### Searching crystals that contain bromine for a target volume per atom

To find which of 12 crystals that contain bromine reaches a volume per atom of 30.12 Å³ within 0.70 Å³, the candidates are calculated one after another with VASP at the r2SCAN level.

Each candidate's mean atomic mass, known from the outset, is collected in the table that follows.

```
candidate,mean atomic mass (u)
Na2TaBr6 (Fm-3m),78.48
Cs3MnBr5 (I4/mcm),94.80
Li4Br3Cl (Pm-3m),37.87
K2BrCl (Cm),48.39
Mg4AsBr4Cl (P-6),52.72
K2TeBr6 (P4/mnc),76.14
MnSbS2Br (C2/m),64.14
Li2IBr (P4/mmm),55.17
Mg2SnPBr3 (P4/mmm),62.57
Zn2SbBr (R-3m),83.11
Cs2SnPbBr6 (I4/mmm),107.12
CsAlBr2Cl2 (R3m),65.10
```

Among crystals that contain bromine, earlier results indicate that a higher mean atomic mass mostly goes together with a larger volume per atom, which served as a guide in selecting the next candidate. The first calculation, for Cs3MnBr5, returns 40.34 Å³. The value lies above the target, which points to a candidate whose mean atomic mass is lower. For CsAlBr2Cl2, with 65.10 u, the result is 30.79 Å³. As this result meets the target within the tolerance, this crystal is the one being looked for, and the search was complete after two runs.